We want the share of S replaced by Se that brings the Young's modulus of SrS (rock salt) to 72.3 GPa, give or take 0.7 GPa. Calculations with PBEsol, run in Quantum ESPRESSO, are used to find it. We can run at 0, 25, 50, 75 and 100 % and at no other settings.

Starting at 0 %, the result is 85.5 GPa. As the opening run used the end-most setting and the result was too high, the search can only go one way from here. 25 % gave 81.8 GPa. The last two runs, joined by a straight line, point to roughly 89 %. Running at 100 %, the nearest available, gives 72.3 GPa. Inside the tolerance, so no further runs are needed. Three runs in all.